This section locates, by PBEsol calculations in VASP 6.6.1, the strain along [111] under uniaxial stress for which the Fermi velocity of Ni2AgSn (Heusler) equals 6.372 ×10⁵ m/s within 0.008 ×10⁵ m/s. Calculations are available only at -3, -1.5, 0, +1.5 and +3 %.

We begin at 0 %, which gives 6.293 ×10⁵ m/s. A single run leaves the direction open, and the value is below the target. We therefore calculate at +3 % as well and obtain 6.205 ×10⁵ m/s. From the last two runs, a linear estimate puts the target at about -2.7 %. The closest available setting is -3 %, which gives 6.368 ×10⁵ m/s. The result meets the target of 6.372 ×10⁵ m/s within the tolerance, ending the search after three runs.